The goal is a band gap of 0.56 eV, to within 0.06 eV, among 12 crystals that contain indium. Candidates are calculated one after another with r2SCAN in the unnamed code. The table gives the known mean atomic mass of every candidate.

```
candidate              mean atomic mass (u)
InP (zinc blende)                      72.9
In2Sb (P4/nmm)                        117.1
InAs (wurtzite)                        94.9
In2Se3 (C2/m)                          93.3
InAs (Fd-3m)                           94.9
InSb (rock salt)                      118.3
Ga3InN4 (Pmm2)                         47.5
CuInS2 (chalcopyrite)                  60.6
InP (P6/mmm)                           72.9
Ga3InP4 (Amm2)                         56.0
InF3 (R-3c)                            43.0
InGa3N4 (P3m1)                         47.5
```

Among crystals that contain indium, a higher mean atomic mass has mostly gone with a smaller band gap in earlier results, and the search uses this. InP (zinc blende) comes first and gives 1.03 eV. Since that is too high, In2Se3, with a higher mean atomic mass of 93.3 u, is next. Result: 0.52 eV. The target is met by In2Se3, at 0.52 eV, found after two runs.